# Finding the pressure that gives TiMoN2 (R-3m) the wanted density

The question for this entry: at which pressure does the density of TiMoN2 (R-3m) reach 7.422 g/cm³, within 0.010 g/cm³? We answer it with r2SCAN calculations in VASP. Only 0, 3, 6 and 12 GPa are available as settings for a run.

At 0 GPa the result is 7.285 g/cm³. Our last value was too low, and since pressure raises the density, we know where to look next. The run at 3 GPa gives 7.352 g/cm³. A straight line through the last two runs reaches the target at about 6.1 GPa. The nearest setting we can use is 6 GPa, and it gives 7.417 g/cm³. That meets the target of 7.422 g/cm³ within the tolerance, so no further runs are needed.

The runs described above are listed below in the order in which they were made.

| pressure (GPa) | density (g/cm³) |
|---|---|
| 0 | 7.285 |
| 3 | 7.352 |
| 6 | 7.417 |